**Locating the biaxial strain in the (001) plane at which AlGaInP3 (Imm2) attains a target volume per atom**

The aim is to find the biaxial strain in the (001) plane that brings the volume per atom of AlGaInP3 (Imm2) to 22.421 Å³ with a tolerance of 0.030 Å³. Calculations are carried out at the PBEsol level in Quantum ESPRESSO. The search is restricted to the discrete settings 0, +1, +2 and +3 %.

An initial run at +2 % yields 22.239 Å³.
The result to date is too low. It is established that stretching a crystal usually gives it more volume, so the search continues with +3 %, for which a value of 22.427 Å³ is obtained.
This value meets the target within the tolerance, and no further calculations are required.
Interpolating between the calculated points, the target of 22.421 Å³ itself would be attained at about +2.97 %.